You want to know what biaxial strain in the (0001) plane brings the strain normal to the plane of GaAlN2 (P3m1) to -0.8 %, give or take 0.2 %. I find out with PBEsol in VASP 6.6.1. I can run the calculations at -3, -1.5, +1.5 and +3 % and at no other settings.

The first result, at +3 %, is -1.6 %. At this point the result is too low, and a crystal that is stretched in a plane usually gets thinner across it. That points to -1.5 %, and the run there gives 0.8 %.

Going by a straight line through the last two points, the target lies at about +1.5 %. So I take +1.5 %, the nearest setting, which gives -0.8 %. It falls within the tolerance, which ends the search after three runs.

You can find every run from above in this table, kept in the order in which I made them.

```
strain (%)  normal strain (%)
3                        -1.6
-1.5                      0.8
1.5                      -0.8
```